Which of 14 films that contain titanium comes to a density of states near the Fermi level of 0.37 states/eV per atom, within 0.02 states/eV per atom? Calculations with PBEsol in the unnamed plane-wave code, made one candidate at a time, answer this. The table below lists the mean nearest-neighbour distance of each candidate, taken from earlier calculations.

| candidate | crystal structure | film | mean nearest-neighbour distance (Å) |
|---|---|---|---|
| Ti10Ta5Bi3As2(110) | – | 12 Å, As at the surface | 2.76 |
| Ti2Co3Pt3(111) | – | 8 Å, Pt at the surface | 2.46 |
| Ti2TaSi3(010) | – | 12 Å, Ta at the surface | 2.62 |
| Ti3Cr2N5(100) | C2/m | 12.8 Å | 1.96 |
| ZrHfTi2N2(100) | Cmmm | 7.0 Å | 2.10 |
| TiSi(010) | Pnma | 10.9 Å | 2.44 |
| TiSi2(001) | Fddd | 4.3 Å | 2.47 |
| TiAlCu2(110) | Heusler | 6.3 Å | 2.55 |
| TiAlO3(11-20) | R3c | 7.4 Å | 1.86 |
| TiAlBi2O6(11-20) | R-3 | 8.3 Å | 1.95 |
| TiTa2Si2(100) | P4/mbm | 9.9 Å | 2.51 |
| Ti2InC(11-20) | P6_3/mmc | 6.2 Å | 2.25 |
| HfTiSi2(100) | Pmn2_1 | 5.5 Å | 2.48 |
| Ti3Ta2VC3(11-20) | – | 9 Å, V at the surface | 2.04 |

Earlier results show a tendency among films that contain titanium: a larger mean nearest-neighbour distance mostly goes with a higher density of states near the Fermi level. This served as a guide for the choice.

I began with HfTiSi2(100), which gave 0.53 states/eV per atom.

With the result too high, a smaller mean nearest-neighbour distance was called for, and Ti2InC(11-20) (2.25 Å) came next, giving 0.86 states/eV per atom.

The result for Ti2InC(11-20) moved away from the target, against the rule of thumb, so the mean nearest-neighbour distance is not all that counts. As the result was above the target, the next candidate needed a smaller mean nearest-neighbour distance. TiAlO3(11-20), with 1.86 Å, gave 0.36 states/eV per atom.

This crystal is the one that was sought, and the search ended after three runs.